This entry seeks, among 13 crystals of two elements, one with a minimum direct gap of 2.619 eV, within 0.200 eV. The minimum direct gap is calculated for one candidate at a time with B3LYP in VASP. The geometries used here come from an earlier relaxation with PBEsol. The table lists the candidates with their known mean atomic masses.

```
candidate,structure,mean atomic mass (u)
GaSb,zinc blende,95.7
SnC,P6_3mc,65.4
Si7Ge,R3m,33.7
Si2Ge,P3m1,42.9
AlN,rock salt,20.5
Si3Sn,Fmm2,50.7
OsSi,P2_13,109.2
Mg2Si,antifluorite,25.6
SiGe3,P3m1,61.5
Ta2O5,Pbam,63.1
Si3N4,Fd-3m,20.0
BP,wurtzite,20.9
HfO2,fluorite,70.2
```

Among crystals of two elements, a higher mean atomic mass has mostly gone with a smaller minimum direct gap in earlier results, and the search uses this to choose.

BP comes first. Its minimum direct gap is 4.253 eV. Since the result exceeds the target, Si2Ge follows, its mean atomic mass being higher at 42.9 u. The result is 2.179 eV. The last two points, taken on a straight line, suggest a mean atomic mass of about 38.2 u. The best remaining match is Si7Ge, with 33.7 u, and its result is 2.513 eV. The search ends here, since this crystal meets the target of 2.619 eV.